We are looking for a crystal among 15 crystals that contain phosphorus with a shear modulus of 41.41 GPa, give or take 2.00 GPa. Each candidate is calculated in turn with PBEsol in VASP 6.6.1. The table below lists the volume per atom for each candidate, as found in earlier calculations.

```
candidate        structure  volume per atom (Å³)
Li6PIO5              F-43m                11.362
Al2B2P3N              Fmm2                13.396
Ca3PCl3              Pm-3m                25.436
InP            zinc blende                25.402
Cs4HgP2               R-3m                43.124
AlGa2In2P5              Cm                22.128
Al3Ga3SbAs3P2           Cm                22.831
AlGeP                 P3m1                21.301
Al3BAsP3              Pmm2                18.610
Ag2AsPN4               I-4                11.758
In3Sb2P               P3m1                31.434
InPO4               P3_121                14.041
Ga2Sb2As3P              Pm                25.614
Sc4SbP3              Pm-3m                19.800
Al3Ga2As3P2           Imm2                21.800
```

Earlier results for crystals that contain phosphorus show that those with a larger volume per atom mostly have a lower shear modulus. We use that to pick the next candidate. Our first calculation is for Al2B2P3N. The result is 80.70 GPa. That is too high, so we pick a crystal with a larger volume per atom next: Ga2Sb2As3P, whose volume per atom is 25.614 Å³. It gives 18.35 GPa. A linear estimate from the last two results points to a volume per atom of roughly 21.095 Å³. The closest remaining candidate is AlGeP, at 21.301 Å³, which gives 46.90 GPa. Drawing a straight line through the last two points, the target should be near a volume per atom of 22.130 Å³. We take AlGa2In2P5 (22.128 Å³), the nearest one left, and get 41.67 GPa. So this crystal matches within the tolerance, and the search stops here.